The study seeks the share of Te replaced by Se at which GeTe (R3m) has an elastic constant C13 of 28.4 GPa, within 0.5 GPa. We run LDA in CP2K to find it. Runs are available at 0, 25, 75 and 100 % and at no other setting.

The first run, at 100 %, gives 35.3 GPa. The opening run at the edge of the range returns a value above the target. That leaves settings on one side only, and 75 % comes next, with a result of 31.4 GPa.

The last step goes the right way but not far enough, so we continue to 25 %. It gives 28.6 GPa. The value is close enough to the target, so the search concludes after three runs.